The question is which of 13 crystals of space group R3m has an effective electron mass of 0.533 mₑ, within 0.020 mₑ. The effective electron mass is calculated for one candidate at a time with r2SCAN in the unnamed plane-wave code. Before these calculations, all structures were relaxed with PBEsol. Each candidate has a minimum direct gap from earlier calculations. These values are collected in the table.

| candidate | minimum direct gap (eV) |
|---|---|
| Hf2CoCuGe2 | 1.15 |
| Zn5Te3S2 | 0.81 |
| AlGa4As5 | 1.15 |
| GaIn4P5 | 0.92 |
| Zn3Hg2S5 | 0.75 |
| Ba2ClF3 | 6.66 |
| ZrSi2N4 | 2.62 |
| Mg5Se2S3 | 3.45 |
| AlGa2In2As5 | 0.54 |
| AlGa4N5 | 2.52 |
| AlGa4P5 | 2.20 |
| ScZnAlO4 | 3.83 |
| Zn4CdS5 | 2.17 |

Among crystals of space group R3m, a larger minimum direct gap mostly goes with a larger effective electron mass. This rule comes from earlier results. It is used to pick the next candidate.

First, Mg5Se2S3 is calculated. It gives 0.257 mₑ.

The value is too low. The search moves to a larger minimum direct gap. For Ba2ClF3, with 6.66 eV, the result is 0.521 mₑ.

The crystal matches the target within the tolerance. No further candidates are needed.